### Search for a target formation energy among crystals of space group Pm

Among 11 crystals of space group Pm, we searched for one with a formation energy of -0.23 eV/atom to within 0.05 eV/atom. Each candidate was calculated in turn with PBE as implemented in CP2K 2026.2. For each candidate, the mean nearest-neighbour distance has been calculated previously. The values are collected below.

```
candidate    mean nearest-neighbour distance (Å)
Pd4Si3Ge                                  2.4734
ZrHf4TiN4                                 2.2347
NiPtRu2Si4                                2.3918
In3CuAg2Sn2                               2.7731
ScVAlAs                                   2.5886
ZnCd2HgSe3S                               2.5359
PtIr3Si3Ge                                2.4277
ZrHfNbNiSi4                               2.4856
K2TaNbO6                                  2.0906
PdPt3SiGe3                                2.4993
GaInTeS                                   2.5574
```

For crystals of space group Pm, earlier results indicate that the formation energy is mostly higher where the mean nearest-neighbour distance is larger. The choice of candidates follows this trend. We started with NiPtRu2Si4, which gave -0.62 eV/atom. Since the value was below the target, we chose a crystal with a larger mean nearest-neighbour distance. The choice was ZrHfNbNiSi4, at 2.4856 Å, which gave -0.56 eV/atom. With the result below the target, we turned to GaInTeS, whose mean nearest-neighbour distance of 2.5574 Å is larger. It yielded -0.45 eV/atom. Drawing a straight line through the last two results gives a mean nearest-neighbour distance of about 2.7010 Å for the target. We chose In3CuAg2Sn2, at 2.7731 Å, and obtained 0.06 eV/atom. A linear estimate based on the last two results points to a mean nearest-neighbour distance of about 2.6504 Å. The next candidate was therefore ScVAlAs, at 2.5886 Å, which gave -0.41 eV/atom. After five runs, no candidate met the search criterion. The values obtained, together with the selection rule, place the mean nearest-neighbour distance of the sought crystal between 2.5886 Å and 2.7731 Å. No remaining untested crystal has a mean nearest-neighbour distance in that range. The nearest value, -0.41 eV/atom, was obtained for ScVAlAs.